Target: a transverse speed of sound of 2.334 km/s within 0.050 km/s, among 13 crystals that contain lead. Each candidate is calculated in turn with LDA in CP2K. The table gives the mean atomic mass, already known, for every candidate.

<table>
<tr><th>candidate</th><th>structure</th><th>mean atomic mass (u)</th></tr>
<tr><td>SnPb2Te2S</td><td>P-3m1</td><td>136.73</td></tr>
<tr><td>SiGe2Pb</td><td>Pmm2</td><td>95.14</td></tr>
<tr><td>SnPb3S4</td><td>Cmmm</td><td>108.57</td></tr>
<tr><td>ZnPbSe2</td><td>R-3m</td><td>107.63</td></tr>
<tr><td>PbSnS2</td><td>P4/mmm</td><td>97.51</td></tr>
<tr><td>Ge5Pb</td><td>I-4m2</td><td>95.06</td></tr>
<tr><td>CdPb2Te2S</td><td>P-3m1</td><td>135.68</td></tr>
<tr><td>Ca6PbBiN2</td><td>Fm-3m</td><td>68.47</td></tr>
<tr><td>GePb2</td><td>fluorite</td><td>162.34</td></tr>
<tr><td>YCu2Pb</td><td>Heusler</td><td>105.80</td></tr>
<tr><td>GePbC2</td><td>P-4m2</td><td>75.96</td></tr>
<tr><td>SnPb3Te3Se</td><td>P4/mmm</td><td>150.26</td></tr>
<tr><td>PbSe</td><td>rock salt</td><td>143.09</td></tr>
</table>

For crystals that contain lead, earlier results link a higher mean atomic mass mostly to a lower transverse speed of sound. The search uses this to choose candidates.

For GePbC2, the first candidate, the transverse speed of sound is 3.555 km/s. Since the value is too high, the search moves to a higher mean atomic mass: SnPb2Te2S (136.73 u), giving 2.047 km/s. By a straight line through the last two results, the target lies at a mean atomic mass of about 125.16 u. CdPb2Te2S (135.68 u) is nearest and yields 1.731 km/s. With CdPb2Te2S, the result moves away from the target despite its mean atomic mass. The search proceeds. To bring the value up, SnPb3S4 with a lower mean atomic mass (108.57 u) is calculated next: 2.211 km/s. The last two results, joined by a straight line, reach the target at a mean atomic mass of about 101.62 u. Of the remaining crystals, PbSnS2 with 97.51 u is closest. It gives 2.307 km/s. The value falls inside the tolerance, so the search stops with this crystal.